# Finding the biaxial strain in the (111) plane at which Cs2AgBiBr6 (Fm-3m) reaches a given birefringence

For Cs2AgBiBr6 (Fm-3m), the birefringence depends on the biaxial strain in the (111) plane. Using PBEsol in VASP, we search for the biaxial strain in the (111) plane that gives -0.004, within 0.001. Consider only 0, +1, +2 and +3 %, since runs at any other setting are not possible here.

At +3 %, the calculation yields -0.012.

The first value is too low, and it was obtained at an end of the range. Only one direction is left. Setting +1 % gives -0.004. The value is accepted. In total, two runs were made.